The question is which of 10 crystals of space group Immm reaches a maximum zone-centre phonon frequency without LO shift of 583.6 cm⁻¹, within 20.0 cm⁻¹. We answer it by calculating one candidate after the other with PBEsol in the unnamed plane-wave code. The bulk modulus of each candidate is known from earlier calculations and is listed below.

```
candidate  bulk modulus (GPa)
Y2TaP3O                119.12
Mg2SnTe3                48.69
MnCu2                  146.23
Mg2SnSe3                60.35
Mg4ZnO5                162.94
Sc3In2N5               199.26
Hf3WO8                 234.67
VNi2                   237.57
Y2Se3                   44.67
Mg2SnS3                 69.65
```

Among crystals of space group Immm, a higher bulk modulus has mostly gone together with a higher maximum zone-centre phonon frequency without LO shift in earlier results, and this guides our choice.

The first candidate is Mg2SnTe3, and its maximum zone-centre phonon frequency without LO shift comes out as 205.0 cm⁻¹. We fall short of the target, so the next candidate is Sc3In2N5, with a higher bulk modulus of 199.26 GPa. Its result is 602.6 cm⁻¹. This crystal meets the requirement, which completes the search.